### Which biaxial strain in the (001) plane gives YSc3In2N6 (Amm2) the volume per atom we want?

Calculations with rSCAN, run in VASP, are used here to find the biaxial strain in the (001) plane that brings the volume per atom of YSc3In2N6 (Amm2) to 12.42 Å³ within 0.02 Å³. Runs are possible at -3.6, -2.4, -1.2 and 0 %, and at no other settings.

At -3.6 %, the starting point, the result is 11.98 Å³. The result so far is too low, and physics points the way: stretching a crystal usually gives it more volume. Moving accordingly to -2.4 % gives 12.08 Å³.

Closer, but not close enough. Pushing on to -1.2 % gives 12.24 Å³. Drawing a straight line through the last two results points to roughly +0.1 %. The closest setting on offer, 0 %, yields 12.41 Å³. Close enough: the search is complete.